We want to find the biaxial strain in the (0001) plane at which InAg3Au (R3m) has an in-plane stress of -0.616 GPa, to within 0.100 GPa. The calculations are done with SevenNet-l3i5 in SevenNet. No settings other than -1.5, -0.75, +0.75 and +1.5 % can be used for a run.

At +1.5 %, the first calculation gives 1.133 GPa.

Known from physics: more stretching needs more tensile stress. With the current value too high, the search moves to +0.75 % and obtains 0.582 GPa.

A straight line through the two latest points gives about -0.88 %. We run the nearest available setting, -0.75 %, and get -0.630 GPa.

This lies within the tolerance around the target of -0.616 GPa, so the search ends after three runs.